We are looking for a crystal with an elastic constant C44 of 98.49 GPa, within 3.00 GPa, among 11 crystals that contain aluminium. The elastic constant C44 of each candidate is calculated with PET-OMat-S in UPET, one by one. From previous calculations, the candidates have these values of volume per atom:

```
candidate	structure	volume per atom (Å³)
ThAl8Cu4	I4/mmm	15.7
Al5CoRh4	P4/m	13.2
Al6CuIr	P-6m2	15.7
Al2RhOs	Heusler	13.6
NbAlC2	P6_3mc	13.3
Al5Ni2	R-3m	14.2
Al3SbAs2	P3m1	25.7
HfAl2	cubic Laves	17.3
NbAl10Mo	R-3	15.8
ZnAlPS	R3m	20.5
Al3NiCuRh	P4mm	13.0
```

The choice is guided by a pattern seen earlier in crystals that contain aluminium. Those whose volume per atom is larger mostly have a lower elastic constant C44.

The search begins with Al3NiCuRh, giving 103.21 GPa.

The result is above the target, so we turn to a crystal with a larger volume per atom, namely Al2RhOs (13.6 Å³), which gives 123.55 GPa.

So Al2RhOs went the wrong way. The rule of thumb does not always hold, and the volume per atom is only part of the picture. Since the value is too high, the next candidate has a larger volume per atom: NbAl10Mo, with 15.8 Å³. Result: 98.42 GPa.

That settles it: this crystal is the one we were after.